The goal is to find which of 12 crystals that contain phosphorus has a density of 3.91 g/cm³, within 0.10 g/cm³. The density is calculated with PBE in CP2K 2026.2, one candidate at a time. The mean atomic mass does not need to be calculated. The table lists it for every candidate.

| candidate | structure | mean atomic mass (u) |
|---|---|---|
| InBP2 | P3m1 | 46.9 |
| Ga2In2BiP3 | Cm | 83.9 |
| AlPO4 | C222_1 | 20.3 |
| LiFeP | P4/nmm | 31.3 |
| Li3PTe4 | I-42m | 70.3 |
| Zn2Sn2AsP3 | C2 | 67.0 |
| Al2In4Sb3P3 | P3m1 | 81.0 |
| GaIn4As4P | I-4m2 | 86.0 |
| Ga2In3As2P3 | R3m | 72.7 |
| Ga4As2PN | R3m | 59.2 |
| Al2PN | P3m1 | 24.7 |
| WP2 | C2/m | 81.9 |

We use a trend to guide the search. For crystals that contain phosphorus, earlier results link a higher mean atomic mass to a higher density in most cases.

I started with Ga2In2BiP3. The calculation gives 5.24 g/cm³. Since the value is too high, the search moves to a lower mean atomic mass. The next candidate is Zn2Sn2AsP3, with 67.0 u. It gives 4.59 g/cm³. A straight line through the last two results puts the target at a mean atomic mass of about 49.3 u. Of the remaining candidates, InBP2 comes nearest, with 46.9 u. It gives 4.21 g/cm³. A linear estimate from the last two results gives a mean atomic mass of about 31.0 u. The closest remaining candidate is LiFeP, at 31.3 u. Its result is 3.88 g/cm³. The result lies within the tolerance. This crystal is the answer, found after four runs.